Using PET-OMat-S in UPET, we searched for the pressure at which the mean nearest-neighbour distance of HfSi3O8 (Fmm2) came to 1.6358 Å, within 0.0010 Å. Calculations could be done only for the settings 0, 1.5, 3 and 6 GPa, and no values between or beyond these were available.

The first run, at 0 GPa, gave 1.6482 Å. At this point the value was too high. From physics, pressure usually brings the atoms closer together. Following this, 3 GPa was run next and gave 1.6355 Å. With 1.6355 Å at 3 GPa, the target was met after two runs. From an interpolation between the runs, exactly 1.6358 Å would be reached at about 2.93 GPa.